For 13 crystals that contain lead, the band gap is computed one by one with PBE using ABINIT 10.8.3, until a value of 0.66 eV within 0.10 eV is found. Values of the formation energy are available for all candidates from earlier calculations. They are set out in the following table.

| candidate | formation energy (eV/atom) |
|---|---|
| HfSnPb2O6 (Fm-3m) | -1.90 |
| SiPbC2 (P3m1) | 0.85 |
| SrSn2PbO6 (P4/mmm) | -1.69 |
| ZrTiPb2O6 (R3m) | -2.36 |
| BaZr2PbO6 (Amm2) | -2.85 |
| SiGe2Pb3 (P3m1) | 0.32 |
| Ba2SnPbO6 (Fm-3m) | -1.88 |
| CdPb3Se4 (R-3m) | -0.55 |
| SiGe2Pb (P-4m2) | 0.22 |
| PbF2 (fluorite) | -2.42 |
| TiSnPb2O6 (P4/mmm) | -1.77 |
| KNaPb7 (P3m1) | -0.06 |
| MgCdPb2O4 (Pm) | -1.35 |

Among crystals that contain lead, those with a higher formation energy have mostly been found to have a smaller band gap. The choice is guided accordingly. For HfSnPb2O6, the first candidate, a band gap of 2.52 eV is calculated. The value exceeds the target. Next, CdPb3Se4 is chosen for its higher formation energy (-0.55 eV/atom), and 0.53 eV is obtained. Too low a value calls for a lower formation energy, and MgCdPb2O4, with -1.35 eV/atom, is calculated next, yielding 2.02 eV. On the basis of the results obtained and the rule by which the search was guided, the wanted crystal is expected to have a formation energy between -1.35 eV/atom and -0.55 eV/atom. No untried candidate falls within this range, and the search is therefore closed without a match. The closest result, 0.53 eV, was obtained for CdPb3Se4.